Which strain along [001] under uniaxial stress brings the band gap of LuVO4 (I4_1/amd) to 2.904 eV? We accept results within 0.006 eV. Each run is done with SIESTA at the vdW-DF-cx level. Structure relaxation was done separately, with r2SCAN. Only the settings -1.2, 0, +1.2 and +2.4 % are available for runs.

Run 1 is at 0 % and gives 2.923 eV.

The result lies above the target. A second run at +2.4 % should show the direction. It gives 2.863 eV.

A straight line through the last two points hits the target near +0.8 %. Running at +1.2 %, the closest setting, gives 2.891 eV.

None of the available settings hits the target of 2.904 eV. It sits between the results for the adjacent settings 0 % and +1.2 %. Both are outside the tolerance. Of the two, +1.2 % is closer, with 2.891 eV. Linear interpolation reaches the target at about +0.7 %.